# Searching crystals that contain silicon for a target density

Which of 10 crystals that contain silicon has a density of 6.5 g/cm³, within 0.3 g/cm³? The density is calculated for one candidate at a time. The calculations use PBEsol in VASP. The mean atomic mass is already available for all candidates. The table gives it.

| candidate | mean atomic mass (u) |
|---|---|
| Sc2AlSi2 (Immm) | 34.6 |
| ZrSi3Ge2N8 (C2) | 30.9 |
| Ta4Nb4SiCN4 (C222) | 85.1 |
| TiSi2 (fluorite) | 34.7 |
| Si8Sn5C (R3m) | 59.3 |
| HfMoSi (Fmmm) | 100.8 |
| NbV3Si4 (Pmmm) | 44.8 |
| Co5Ni2Si2Ge2 (P3m1) | 55.8 |
| Ni3IrSi2Ge2 (Pm) | 71.2 |
| Cd2SiH2O5 (Imm2) | 33.5 |

Earlier results for crystals that contain silicon show a trend. Those with a higher mean atomic mass mostly have a higher density. This guides the choice.

First comes Sc2AlSi2. Its result is 3.3 g/cm³. The value is too low. The next crystal, Si8Sn5C, has a higher mean atomic mass: 59.3 u. It gives 4.2 g/cm³. Too low. The next candidate needs a higher mean atomic mass. That is Ta4Nb4SiCN4, at 85.1 u. Its result is 11.1 g/cm³. A straight line through the last two results puts the target at a mean atomic mass of about 67.9 u. Among the crystals left, Ni3IrSi2Ge2 comes nearest, at 71.2 u. It gives 9.0 g/cm³. Consider where the search now stands. Judging by the results and the search rule, the wanted mean atomic mass lies between 59.3 u and 71.2 u. Every candidate still untried falls outside this interval. The best result so far is that of Si8Sn5C. It reached 4.2 g/cm³. The search therefore closes without a match.